Task: find the pressure at which the entropy at 298 K of ZrC (rock salt) reaches 16.1 J/(K·mol of atoms), within 0.1 J/(K·mol of atoms). We answer this with PBEsol calculations in VASP 6.6.1. Only the settings 0, 4, 8, 12 and 16 GPa can be used for the runs.

The search starts at 0 GPa, with a result of 16.5 J/(K·mol of atoms).

The first run used the setting at one end of the range, and its value is too high. Only settings on one side are left. The next run uses 8 GPa. It gives 15.6 J/(K·mol of atoms).

A linear estimate from the last two runs gives about 3.6 GPa. The nearest setting available is 4 GPa. There we get 16.1 J/(K·mol of atoms).

That meets the target of 16.1 J/(K·mol of atoms). No more runs are needed.